## Searching crystals that contain arsenic for a target estimated Vickers hardness

Using PET-MAD-S 1.6 in UPET, candidates from 13 crystals that contain arsenic are calculated one after the other until one has an estimated Vickers hardness within 0.2 GPa of 8.9 GPa. Bulk moduli for each candidate, from earlier calculations:

| candidate | structure | bulk modulus (GPa) |
|---|---|---|
| Ga3SbAsP | P3m1 | 61.72 |
| Ga2AsP | P3m1 | 70.64 |
| Al2GaSbAs2 | P3m1 | 59.78 |
| Ga3SbAsP | Cm | 62.01 |
| Ga5AsP3N | Cm | 87.44 |
| Al3AsP2 | C222_1 | 75.06 |
| In5As4P | R3m | 57.28 |
| GaInSbAs | Pmm2 | 51.18 |
| Al6As3P2N | Cm | 82.43 |
| Al2Ga4SbAs3P2 | Cm | 67.51 |
| Al5GaSb5As | Pmm2 | 52.92 |
| AlGa5As2N4 | P3m1 | 122.09 |
| In8SbAs6P | Cm | 54.65 |

For crystals that contain arsenic, past results show a higher bulk modulus usually together with a higher estimated Vickers hardness. Candidates are picked accordingly. For Ga3SbAsP (Cm), the first candidate, the calculated estimated Vickers hardness is 5.9 GPa. With the value too low, Ga5AsP3N comes next for its higher bulk modulus of 87.44 GPa, and it gives 8.4 GPa. Below target, so the next pick is AlGa5As2N4, whose bulk modulus, 122.09 GPa, is higher. Result: 8.8 GPa. This is the crystal we were looking for, so the search stops here.